Setting strain along [11-20] under uniaxial stress for a target uniaxial stress in Ta5MoC3N3 (P3m1)

The question is at which strain along [11-20] under uniaxial stress the uniaxial stress of Ta5MoC3N3 (P3m1) reaches 4.71 GPa, within 0.90 GPa. Calculations with PET-OMat-S in UPET answer it. The permitted settings are -2, -1, +1 and +2 %. Runs at other settings are not possible.

Starting at +2 % gives a value of 8.46 GPa.

The result up to now is too high. The relevant fact is that more stretching needs more tensile stress. This points toward +1 %. At +1 % the value is 4.40 GPa. The tolerance is met. The search is complete after two runs.